This entry records a search for the strain along [100] under uniaxial stress that brings the mean nearest-neighbour distance of MnCoB2 (Pmn2_1) to 1.9603 Å, with a tolerance of 0.0005 Å. Each run uses PBEsol in VASP 6.6.1. The settings open to calculation are limited to -1, -0.5, 0, +0.5 and +1 %.

At 0 %, the first calculation gives 1.9587 Å. At this stage the result is too low. It is known that stretching a crystal usually moves its atoms apart, so the search moved to +1 %, which gave 1.9623 Å. A linear estimate from the last two runs puts the target at roughly +0.44 %. The closest setting available is +0.5 %, and it gives 1.9604 Å. This lies within the tolerance, so the search ends here.